This section follows a search for the biaxial strain in the (0001) plane that brings the in-plane stress of ScGa2InO6 (P-3m1) to -4.9 GPa, with a tolerance of 0.8 GPa, based on PET-MAD-S 1.6 runs in UPET 0.3.1. Runs are available at -2, -1, +1 and +2 % and at no other settings, which means the setting in question can only be one of these.

The search begins at +2 %, where the result is 5.7 GPa. It is known that more stretching needs more tensile stress. With the current value too high, this pointed the search toward -1 %, and the run there gave -3.4 GPa. Since the step was in the right direction yet too small, the next setting, -2 %, lies further on. It gives -7.2 GPa. The search ended without a setting inside the tolerance. Between the neighbouring settings -2 % and -1 %, the results bracket -4.9 GPa, yet both miss it by too much. The closest is -1 % with -3.4 GPa, while linear interpolation places the target near -1.4 %.